### Tuning the in-plane stress of ScInO3 (P6_3/mmc) through the biaxial strain in the (0001) plane

We look for the biaxial strain in the (0001) plane that brings the in-plane stress of ScInO3 (P6_3/mmc) to -1.8 GPa (tolerance 0.3 GPa), calculating with MACE-MPA-0 in MACE 0.3.16. Only a fixed set of settings can be run here: -1, -0.5, +0.5 and +1 %.

The search begins at -1 %, with a result of -3.3 GPa. We are too low at the moment. Since more stretching needs more tensile stress, -0.5 % is the sensible next step. It comes out at -1.6 GPa. Good enough. The search is finished. For exactly -1.8 GPa, interpolation between the runs gives roughly -0.559 %.